For Al3Ga4As6P (R3m), the pressure is sought at which the lattice parameter c equals 68.1204 Å within a tolerance of 0.0900 Å. The calculations are done with CHGNet 0.3.0 in the chgnet package. Only the settings 0, 1.5, 3 and 6 GPa are available for the runs.

A first run is made at 0 GPa. It gives 69.8301 Å.

With the value too high, the choice of the next setting follows from physics: pressure usually shortens the lattice parameters. The run at 1.5 GPa gives 68.9671 Å.

Drawing a straight line through the last two points puts the target near 3.0 GPa. The next run is therefore made at 3 GPa, the nearest available setting, and gives 68.5544 Å.

A linear estimate from the last two results places the target at about 4.6 GPa. The closest setting available, 6 GPa, gives 68.1268 Å.

The target is thus met within the tolerance, and the search concludes after four runs.